This entry searches 14 crystals that contain indium for a minimum direct gap of 0.85 eV within 0.10 eV, calculating one candidate at a time by r2SCAN+D3(BJ) in the unnamed code.

The mean nearest-neighbour distance of each candidate is known from earlier calculations and is listed below.

```json
[
  {"candidate": "InSe", "structure": "P6_3/mmc", "mean nearest-neighbour distance (Å)": 2.64},
  {"candidate": "In2AsP", "structure": "R3m", "mean nearest-neighbour distance (Å)": 2.57},
  {"candidate": "GaInTeSe", "structure": "R3m", "mean nearest-neighbour distance (Å)": 2.63},
  {"candidate": "AlGa2In3P6", "structure": "P31m", "mean nearest-neighbour distance (Å)": 2.40},
  {"candidate": "InAuF4", "structure": "Cmmm", "mean nearest-neighbour distance (Å)": 2.13},
  {"candidate": "LuInCu2O4", "structure": "P-3m1", "mean nearest-neighbour distance (Å)": 1.91},
  {"candidate": "Al3Ga2InN6", "structure": "P31m", "mean nearest-neighbour distance (Å)": 1.92},
  {"candidate": "In4TeSeS2", "structure": "Cm", "mean nearest-neighbour distance (Å)": 2.58},
  {"candidate": "InSbTeSe2", "structure": "R3m", "mean nearest-neighbour distance (Å)": 2.83},
  {"candidate": "GaInSe2", "structure": "R3m", "mean nearest-neighbour distance (Å)": 2.55},
  {"candidate": "BaInIO2", "structure": "Cmcm", "mean nearest-neighbour distance (Å)": 2.45},
  {"candidate": "NbInS4", "structure": "I-4", "mean nearest-neighbour distance (Å)": 2.32},
  {"candidate": "AlGaInAs3", "structure": "Imm2", "mean nearest-neighbour distance (Å)": 2.48},
  {"candidate": "In2GeTe", "structure": "I-42d", "mean nearest-neighbour distance (Å)": 2.69}
]
```

The choice is guided by a trend seen earlier for crystals that contain indium. Where the mean nearest-neighbour distance is larger, the minimum direct gap is mostly smaller.

I start with NbInS4 and obtain 1.56 eV. Since the result lies above the target, I choose a candidate with a larger mean nearest-neighbour distance. It is In4TeSeS2 (2.58 Å), and the result is 1.01 eV. From the last two results, a straight line points to a mean nearest-neighbour distance of about 2.66 Å. I take InSe, whose mean nearest-neighbour distance of 2.64 Å is the closest remaining, and get 0.87 eV. This is the crystal I was looking for.